For TaAlCoRu (P4mm), we look for the biaxial strain in the (001) plane that brings the volume per atom to 13.85 Å³, within 0.02 Å³. Each run uses PET-OMAD-S in UPET 0.3.1. We can only run calculations at -0.75, 0, +0.75 and +1.5 %, so those are the settings we have to work with.

Our first try is at 0 %, and it comes out at 13.59 Å³. Right now we are too low. Here the physics helps: stretching a crystal usually gives it more volume. That points us to +1.5 %, which gives 13.86 Å³. That is within the tolerance, so we stop here after two runs.